We sought the pressure at which the mean nearest-neighbour distance of TaNb2V2N5 (R3m) reaches 2.1377 Å within 0.0009 Å, using PBE calculations in Quantum ESPRESSO 7.5. Calculations are available only at the following settings: 0, 2, 4, 6 and 8 GPa.

An initial calculation at 8 GPa yields 2.1209 Å. It is known that pressure usually brings the atoms closer together. As the value so far was too low, the search moved to 6 GPa, where the result was 2.1252 Å. Drawing a straight line through the two most recent runs gives an estimate of about 0.2 GPa. The nearest setting available is 0 GPa, which yields 2.1379 Å. This agrees with the target of 2.1377 Å within the tolerance, and the search ends after three runs.